Target: an effective hole mass of 0.23 mₑ, within 0.03 mₑ, among 8 crystals that contain zinc. Candidates are calculated sequentially with LDA in CP2K. Structural relaxation was carried out separately, using r2SCAN, before the properties were calculated. For reference, the table below lists the band gap of every candidate, taken from earlier calculations.

| candidate | structure | band gap (eV) |
|---|---|---|
| MgZn4CdO6 | Cm | 0.66 |
| Zn4SiGeSn2N8 | P1 | 1.49 |
| Zn2Cd2HgS5 | R3m | 0.41 |
| Zn3AlInO6 | R3m | 0.55 |
| ScZnAlO4 | Imma | 3.31 |
| Zn5Te2Se2S | Imm2 | 0.85 |
| Zn3PbTe2Se2 | Pm | 0.44 |
| ScZnInO4 | R3m | 1.69 |

The choice of candidate is guided by earlier results for crystals that contain zinc: in these, the band gap and effective hole mass mostly rise together, so a larger band gap points to a larger effective hole mass. The search starts with ScZnAlO4. Its effective hole mass comes out at 1.00 mₑ. The result lies above the target. We therefore move to a smaller band gap and try ScZnInO4 (1.69 eV), which gives 1.90 mₑ. Against the rule of thumb, ScZnInO4 takes the value further from the target. Clearly the band gap is not all that matters, and the search goes on. As the value exceeds the target, a crystal with a smaller band gap is chosen next. This is Zn2Cd2HgS5, at 0.41 eV, and the result is 0.22 mₑ. This crystal meets the target of 0.23 mₑ, which concludes the search after three runs.